### Shortest interatomic distance of Ca3GeO (Pm-3m) as a function of pressure

For Ca3GeO (Pm-3m), the pressure is sought at which the shortest interatomic distance equals 2.328 Å within 0.002 Å. All runs use PBEsol in the unnamed plane-wave code. The data cover the settings -2, -1, 0, 0.3, 0.7, 3, 5, 7.5 and 10 GPa and no others.

Starting at 3 GPa yields 2.302 Å.

It is known that pressure usually brings the atoms closer together. With the current value too low, the next run uses 0 GPa and yields 2.335 Å.

Drawing a straight line through the two latest results puts the target near 0.64 GPa. At 0.7 GPa, the nearest setting, the result is 2.327 Å.

With that, the result lies within the tolerance, and the search stops after three runs.